# Electron affinity of WTe2 (P6_3/mmc) as a function of number of layers

At what number of layers does the electron affinity of WTe2 (P6_3/mmc) come to 3.593 eV, to within 0.008 eV? I looked for it with SCAN, run in GPAW. I took structures that had already been relaxed with rev-vdW-DF2. I can only run it at 1, 2, 3 and 4 layers.

At 2 layers, the first result is 3.638 eV.

That lies above the target. A second run at 1 layer was needed to find the direction. It gives 3.588 eV. That is within the tolerance, so the search stops here.